r2SCAN calculations in VASP, one candidate at a time, are used to find which of 11 crystals that contain potassium reaches a volume per atom of 42.494 Å³ within 1.000 Å³. The mean atomic mass, already known, is listed for each candidate:

| candidate | mean atomic mass (u) |
|---|---|
| KLi2BN2 (I4/mmm) | 15.30 |
| KAgO (half-Heusler) | 54.32 |
| K2InCuCl6 (Fm-3m) | 46.93 |
| K4HgAs2 (R-3m) | 72.40 |
| KBaTiNbO6 (F-43m) | 41.32 |
| RbKNb2O6 (I4mm) | 40.64 |
| KMgCO3F (P-6m2) | 20.34 |
| KYCdN2 (P-4m2) | 53.69 |
| K2Na2I2O (I4/mmm) | 56.28 |
| KTaO3 (Pnma) | 53.61 |
| K3LaBr6 (Fm-3m) | 73.56 |

Guided by earlier results, in which crystals that contain potassium with a higher mean atomic mass mostly show a larger volume per atom, the search proceeds accordingly.

For KTaO3, the first candidate, the volume per atom is 15.222 Å³. The value is too low. K3LaBr6, with a higher mean atomic mass (73.56 u), gives 43.097 Å³. This crystal fulfils the requirement, and the search is complete after two runs.